**Finding the strain along [001] under uniaxial stress that gives AlIn3N4 (C2/m) a target volume per atom**

Search for AlIn3N4 (C2/m): at what strain along [001] under uniaxial stress is the volume per atom equal to 11.564 Å³, within 0.008 Å³? Each run is a PBEsol calculation in VASP. Runs are available only at -1, 0, +1 and +2 %.

Starting at 0 % gives 11.586 Å³.
So far the value is too high. The search moves to -1 % because stretching a crystal usually gives it more volume. Result: 11.545 Å³.
Result: no setting found. The target, 11.564 Å³, sits between the values for the neighbouring settings -1 % and 0 %. -1 % is nearest with 11.545 Å³. A linear estimate places 11.564 Å³ at about -0.5 %.